### Finding the pressure that gives GaSe (P6_3/mmc) a target band gap

At what pressure does the band gap of GaSe (P6_3/mmc) reach 1.20 eV, to within 0.01 eV? This is answered with a series of r2SCAN+D3(BJ) calculations in GPAW. The geometries used here were obtained from an earlier relaxation with PBE+D3(BJ). The permitted settings are fixed at 0, 0.5, 1 and 1.5 GPa, and no other values can be requested.

The first run, at 0 GPa, gives 1.35 eV. The first run used a setting at the end of the available range, and its result was too high. Only settings on one side therefore remain, and the next to try is 1 GPa, which gives 1.23 eV. Since the value has moved towards the target but not reached it, 1.5 GPa is tried next, with a result of 1.20 eV. The result is close enough to 1.20 eV, and the search stops here after three runs.

Each run discussed in this section appears in the table below, listed in the order in which it was made.

| pressure (GPa) | band gap (eV) |
|---|---|
| 0 | 1.35 |
| 1 | 1.23 |
| 1.5 | 1.20 |